Runs with PBE in VASP are used to find the biaxial strain in the (001) plane at which SiGeSn2O8 (Cmm2) has a band gap of 1.15 eV, to within 0.01 eV. Calculations are available only at the following settings: -1, 0, +1 and +2 %.

The first setting tried is +1 %, and the value there is 1.08 eV. This is too low, and one run does not show which way to move, so a second run is made at -1 %. It gives 1.23 eV. Drawing a straight line through the last two results gives about +0.1 % for the target. The run is made at 0 %, the nearest available setting, and yields 1.15 eV. That is close enough to 1.15 eV, and no further runs are made. In total three runs were needed.